The volume per atom across crystals of space group P2_13 and the search for a target value

The question: which of 13 crystals of space group P2_13 has a volume per atom of 14.6 Å³, within 1.0 Å³? The volume per atom is calculated with PBE in VASP 6.6.1, one candidate at a time. The candidates and their known mean atomic mass:

```json
[
  {"candidate": "SrOs", "mean atomic mass (u)": 138.93},
  {"candidate": "Zn", "mean atomic mass (u)": 65.38},
  {"candidate": "ZnAu", "mean atomic mass (u)": 131.18},
  {"candidate": "CoGe", "mean atomic mass (u)": 65.78},
  {"candidate": "WSb", "mean atomic mass (u)": 152.80},
  {"candidate": "KI", "mean atomic mass (u)": 83.00},
  {"candidate": "WGe", "mean atomic mass (u)": 128.24},
  {"candidate": "PdBr", "mean atomic mass (u)": 93.16},
  {"candidate": "MgB", "mean atomic mass (u)": 17.56},
  {"candidate": "CsMn", "mean atomic mass (u)": 93.92},
  {"candidate": "P", "mean atomic mass (u)": 30.97},
  {"candidate": "MgPt", "mean atomic mass (u)": 109.69},
  {"candidate": "BeCd", "mean atomic mass (u)": 60.71}
]
```

We know something from earlier results. In crystals of space group P2_13, the volume per atom is mostly larger when the mean atomic mass is higher. The search uses this. The search begins with PdBr, which gives 25.6 Å³. Too high. The next choice is Zn, whose mean atomic mass is lower, at 65.38 u. Its result is 15.2 Å³. That crystal meets the target of 14.6 Å³. The search ends after two runs.